At which biaxial strain in the (10-10) plane does the mean nearest-neighbour distance of GePbBiAs (R3m) reach 2.6563 Å, within 0.0010 Å? We answer this with rev-vdW-DF2 calculations in VASP. The calculations can be set up for the following settings and no others: -1.5, -0.75, 0 and +0.75 %.

A first run at +0.75 % returns 2.6843 Å. The value so far is too high. Since stretching a crystal usually moves its atoms apart, the next run uses -0.75 %. It gives 2.6668 Å.

The linear estimate from the last two runs is about -1.65 %. We use the closest setting, -1.5 %, and get 2.6557 Å. The target is reached at -1.5 %, with 2.6557 Å. This took three runs.